For Fe2CoNi (Heusler), we vary the pressure until the maximum atomic spin moment matches 2.63 μB to within 0.01 μB, calculated with rVV10 in VASP. The structures used here were obtained from an earlier relaxation with PBEsol. The accessible settings are restricted to 0, 3, 6 and 12 GPa.

A first calculation at 0 GPa returns 2.65 μB. The opening run at the edge of the range produced a value that is too high. With one side excluded, the search continues at 3 GPa, which yields 2.63 μB. The result is close enough to the target of 2.63 μB, so no further runs are needed.